At what biaxial strain in the (010) plane does the mean nearest-neighbour distance of ZrTi2PdSi4 (Pm) come to 2.5211 Å, give or take 0.0005 Å? This search answers the question with PET-OMAD-S calculations run in UPET 0.3.1. Runs are available at 0, +0.8, +1.6 and +2.4 % and at no other settings.

At +0.8 %, the starting point, the calculation yields 2.5198 Å. The value obtained so far is too low. Since stretching a crystal usually moves its atoms apart, the next run uses +2.4 %, which gives 2.5224 Å. At +1.6 %, the available setting closest to the linear estimate of +1.60 % from the last two runs, the result is 2.5221 Å. We therefore have to stop without a setting that meets the target. The results for +0.8 % and +1.6 % bracket the target of 2.5211 Å, but both miss the tolerance. +1.6 % comes closest, giving 2.5221 Å. A straight line between the two results crosses the target at about +1.25 %.